For NiSi2 (fluorite), the share of Ni replaced by Pt is sought at which the density equals 8.60 g/cm³ within a tolerance of 0.20 g/cm³. The calculations use r2SCAN in VASP. At settings other than 0, 25, 50, 75 and 100 %, no runs could be done.

The first run, at 25 %, gives 5.98 g/cm³. Being too low, the result calls for a change of setting whose direction is not yet known. The run at 0 % gives 4.88 g/cm³. By a linear estimate based on the last two runs, the target lies at about 85 %. The next run is therefore at 75 %, with the result 7.88 g/cm³. Drawing a straight line through the two most recent results gives an estimate of about 93 %. At the nearest available setting, 100 %, the value is 8.71 g/cm³. With this value the tolerance is met, and the search is complete.